### Which of the crystals that contain lanthanum has the wanted maximum zone-centre phonon frequency without LO shift

Which of these 12 crystals that contain lanthanum comes to a maximum zone-centre phonon frequency without LO shift of 922.5 cm⁻¹, within 20.0 cm⁻¹? Each is calculated in turn with LDA using the unnamed plane-wave code. For every candidate, the mean atomic mass is known in advance:

| candidate | mean atomic mass (u) |
|---|---|
| LaYAl2O6 (P4/mmm) | 38 |
| NaLaZr2O6 (Cm) | 44 |
| LaYO3 (P-3m1) | 55 |
| LaCuO2 (R-3m) | 59 |
| La2MnCoO6 (Fm-3m) | 49 |
| LaPd2As2 (I4/mmm) | 100 |
| La2I3Br3 (Amm2) | 112 |
| LaCo2Ge (R-3m) | 82 |
| La2TiVO6 (Fm-3m) | 47 |
| LaScAl2O6 (P4/mmm) | 33 |
| LaLuAl2O6 (P4/mmm) | 46 |
| La2TiMnO6 (Fm-3m) | 48 |

Previous work on crystals that contain lanthanum shows that their mean atomic masses and maximum zone-centre phonon frequencies without LO shift mostly move in opposite directions, which guides the selection.

First comes La2I3Br3, whose maximum zone-centre phonon frequency without LO shift is 161.4 cm⁻¹. The result is below the target. We turn to LaYAl2O6, whose mean atomic mass is lower at 38 u, and obtain 819.0 cm⁻¹. This is too low, so a crystal with a lower mean atomic mass is next: LaScAl2O6, with 33 u. It gives 913.5 cm⁻¹. This result lies within the tolerance, which identifies the crystal being searched for.